**Search among crystals of space group I-42d for a set formation energy**

Task: find which of 12 crystals of space group I-42d has a formation energy of -1.13 eV/atom, within 0.06 eV/atom. The formation energy is calculated for one candidate at a time, with LDA in SIESTA 5.4.2. The candidates and their volume per atom, as found in earlier calculations, are as follows.

```
candidate	volume per atom (Å³)
TlCuTe2	30.4
MgCdTe2	32.4
LiGaTe2	28.7
NaPN2	10.6
NaBO2	8.2
HgCdTe2	33.5
MgSiAs2	23.0
SiPbAs2	24.1
CdSnP2	24.7
NaAlS2	21.3
TlCuSe2	25.1
ScCuSe2	23.2
```

Earlier results for crystals of space group I-42d show that a larger volume per atom mostly goes with a higher formation energy. This guides the choice.

Start: TlCuSe2, with a formation energy of -0.14 eV/atom. The result is above target. We move to a smaller volume per atom and pick NaPN2 (10.6 Å³). Result: -1.11 eV/atom. That matches the target of -1.13 eV/atom. This is the crystal sought.